Below, 8 sheets that contain silicon are examined one at a time until one has a band gap within 0.04 eV of 1.27 eV. Each band gap is calculated with PBEsol+D3(BJ) in SIESTA. We already have the mean nearest-neighbour distance of every candidate from earlier calculations. These values are:

| candidate | mean nearest-neighbour distance (Å) |
|---|---|
| Mg3SiPb2Cl18 | 2.4265 |
| SiGeSn2Se4S4 | 2.4564 |
| Cd3SiPb2Cl18 | 2.4827 |
| SiGeSn2Se6S2 | 2.5019 |
| SiGeSn2S8 | 2.4028 |
| Hg3SiPb2Cl18 | 2.4887 |
| SiGeSn2Se2S6 | 2.4295 |
| Zn3SiPb2Cl18 | 2.3946 |

In earlier results for sheets that contain silicon, the band gap was mostly smaller when the mean nearest-neighbour distance was larger. The next candidate is chosen with this in mind.

We start with SiGeSn2S8. Its band gap is 0.68 eV.

Since the value falls short of the target, Zn3SiPb2Cl18 was taken next because of its smaller mean nearest-neighbour distance of 2.3946 Å. The result is 1.30 eV.

This crystal meets the target of 1.27 eV, and the search stops after two runs.